I looked for a crystal among 12 crystals of space group C2/m with an effective electron mass of 1.201 mₑ, give or take 0.080 mₑ. Each candidate was calculated in turn with SCAN in VASP. Before these calculations, the structures had been relaxed with r2SCAN. From earlier calculations I have the minimum direct gap for every candidate:

| candidate | minimum direct gap (eV) |
|---|---|
| HfO2 | 5.7 |
| GaSbO4 | 2.1 |
| Y2Sc2AlN5 | 1.4 |
| In4SiO8 | 1.8 |
| Lu2Si2O7 | 5.2 |
| ZrO2 | 5.2 |
| Sc2Si2O7 | 5.1 |
| Al3In5N8 | 1.7 |
| YSc2AlN4 | 1.7 |
| Sc5In2N7 | 1.3 |
| Ge3PbO8 | 0.8 |
| In2Si2O7 | 3.5 |

I chose the next candidate using a trend from earlier results for crystals of space group C2/m: where the minimum direct gap is larger, the effective electron mass is mostly larger as well. I started with ZrO2, which gives 2.249 mₑ. Above the target, so I went to a smaller minimum direct gap. In2Si2O7 (3.5 eV) gives 0.372 mₑ. That is too low, so next is a crystal with a larger minimum direct gap: Sc2Si2O7, with 5.1 eV. It gives 1.939 mₑ. After three runs, the search ends without a match. Going by the results so far and the rule I used to pick candidates, the crystal I am after should have a minimum direct gap between 3.5 eV and 5.1 eV, but none of the untried candidates falls in that range. The closest I got was Sc2Si2O7, at 1.939 mₑ.